Picking a crystal by its band gap among crystals of three elements

Here's the question. We have 12 crystals of three elements. Which one has a band gap of 4.082 eV, within 0.200 eV? We calculate the band gap with PBEsol in GPAW 26.7.0 with local orbitals, one candidate at a time.

First, the mean atomic mass. We already have it for all of them:

\begin{tabular}{lrr}
\hline
candidate & structure & mean atomic mass (u) \\
\hline
GeSn4C & Cm & 93.25 \\
Si4Sn3C9 & P3m1 & 36.04 \\
ZrGeO4 & C2/m & 37.98 \\
ZnBeS2 & P3m1 & 34.63 \\
Si5GeN8 & Pm & 23.22 \\
Al3AsP2 & C222\_1 & 36.30 \\
CoRuSi2 & P4/mmm & 54.04 \\
WSnO5 & I4mm & 54.65 \\
In4AsP3 & I-42m & 78.39 \\
MgMn2Co & F-43m & 48.28 \\
Zn2SeS & I2\_12\_12\_1 & 60.45 \\
Al2InF9 & P4/mmm & 28.31 \\
\hline
\end{tabular}

In crystals of three elements, earlier results link the two the other way round. A higher mean atomic mass mostly means a smaller band gap. We let that steer the choice.

For GeSn4C, the band gap is 0.000 eV. That's our starting point.

The value is too low, so we move to a lower mean atomic mass. We take ZrGeO4 (37.98 u) and get 3.544 eV.

Put a straight line through the last two results. It puts the target at a mean atomic mass of about 29.59 u. Of those left, Al2InF9 comes closest, at 28.31 u. It gives 4.110 eV.

That matches 4.082 eV. This is the one. It took three runs.